The question addressed here is at which biaxial strain in the (001) plane the density of ZrO2 (P2_1/c) comes to 5.73 g/cm³ within 0.01 g/cm³. Calculations with rigid-ion Morse in LAMMPS provide the answer. Calculations are available only at the settings 0, +0.75, +1.5 and +2.25 %.

A first calculation at 0 % yields 5.78 g/cm³. Physical reasoning fixes the next step. The present value is too high, and stretching a crystal usually lowers its density, so the search continues with +1.5 %, giving 5.69 g/cm³. A linear estimate from the last two results places the target near +0.83 %. The closest setting available, +0.75 %, yields 5.74 g/cm³. The target of 5.73 g/cm³ is thereby met within the tolerance, and the search ends after three runs.